# Exercise: the pressure that gives TaNbSe5 (Cmcm) a chosen density

Problem: for TaNbSe5 (Cmcm), which pressure brings the density to 4.4 g/cm³ within 0.1 g/cm³? Each trial is a PBE calculation in SIESTA 5.4.2. Only the settings 0, 1, 2 and 3 GPa can be used for runs.

The first run, at 1 GPa, gives 4.1 g/cm³. With the value too low and given that pressure raises the density, the search moves to 3 GPa. Result: 4.4 g/cm³. Close enough to 4.4 g/cm³, within the tolerance. Done.